The task is to find the biaxial strain in the (0001) plane at which the minimum direct gap of WMoTe4 (P-6m2) reaches 1.033 eV, within 0.008 eV. Calculations with LDA in GPAW answer it. All structures had first been relaxed with rev-vdW-DF2. Settings are fixed in advance. They are -2.25, -1.5, -0.75 and 0 %, and runs are possible at these only.

First run: at 0 %, the value is 0.913 eV. The first run used the setting at one end of the range. Its value was too low. Only settings on one side remain. The next run uses -1.5 %. It gives 1.035 eV. That is close enough to 1.033 eV. No further runs are needed.